Among 11 crystals that contain gallium, we looked for one with a volume per atom of 9.262 Å³, within 0.700 Å³. The volume per atom was calculated with r2SCAN in VASP, candidate by candidate.

The table below lists the known mean atomic mass of each candidate.

| candidate | mean atomic mass (u) |
|---|---|
| LiGaO2 (P6_3/mmc) | 27.2 |
| Y3ScGa2N6 (Pmmm) | 44.6 |
| HfGa2Ag (P4/mmm) | 106.5 |
| Al2Ga2As3P (Cm) | 56.1 |
| Al3GaIn2Sb3As3 (Cm) | 80.9 |
| V5MnGa2Co8 (Amm2) | 57.5 |
| GaPt6Sb (P4/mmm) | 170.2 |
| ScAl2GaO6 (R3) | 26.5 |
| Sc2Ga2InN5 (Immm) | 41.4 |
| AlGaInSb3 (P6_3mc) | 96.1 |
| Nb3Ga2W3 (R32) | 121.2 |

Among crystals that contain gallium, a higher mean atomic mass had mostly gone with a larger volume per atom in earlier results. We used this to choose.

Al3GaIn2Sb3As3 was calculated first. The volume per atom was 27.754 Å³.

The result was above the target. We chose ScAl2GaO6, whose mean atomic mass was lower at 26.5 u. It gave 9.454 Å³.

That was within the tolerance, so this crystal was the one sought. No more crystals were tried.